At what biaxial strain in the (0001) plane would the density of AlSb (wurtzite) reach 4.178 g/cm³, within 0.010 g/cm³? Calculations with PBE+D3(BJ) in CP2K were used to find out. Only a fixed set of settings was available for the simulations: -1.5, -0.75, 0, +0.75 and +1.5 %.

At 0 %, the starting point, the result was 4.222 g/cm³.

The value so far was too high. Since stretching a crystal usually lowers its density, the next run used +1.5 %, which gave 4.124 g/cm³.

Drawing a straight line through the two latest results suggested about +0.67 %. The nearest setting, +0.75 %, gave 4.173 g/cm³.

The value was within the tolerance of the target, which ended the search after three runs.

The table that follows records all the runs in the order they took place.

```
strain (%)  density (g/cm³)
0                     4.222
1.5                   4.124
0.75                  4.173
```